# Adjusting the pressure to set the minimum direct gap of HgSe (P3_221)

The aim here is to find the pressure at which HgSe (P3_221) has a minimum direct gap of 1.279 eV, to within 0.010 eV, using HSE06 in PySCF. The structures used here come from a prior relaxation with r2SCAN+D3(BJ). We can run calculations at 0, 0.5, 1 and 2 GPa, and at no other settings.

A first calculation at 0 GPa yields 1.507 eV. With the first run already at an end of the range and its value too high, there was just one direction left to go. Moving that way to 1 GPa gave 1.359 eV. A linear estimate through the two most recent results points to about 1.54 GPa. At 2 GPa, the nearest setting available, we get 1.274 eV. This meets the tolerance, and the search ends here, having taken three runs in total.